# Search over strain along [11-20] under uniaxial stress for a target band gap in ZrSiC2 (P3m1)

The target is a band gap of 0.73 eV ± 0.01 eV for ZrSiC2 (P3m1). The strain along [11-20] under uniaxial stress is varied, and each setting is evaluated with LDA (VWN) in FLEUR. The crystal structures used here had previously been relaxed with r2SCAN. No settings other than -1.2, 0, +1.2 and +2.4 % are accessible in the calculations.

Starting at 0 % gave 0.83 eV. The value exceeds the target, and with a single point the direction of change is unknown. A second calculation at -1.2 % gave 0.73 eV. The required value of 0.73 eV is reproduced within the tolerance. No further settings were tried.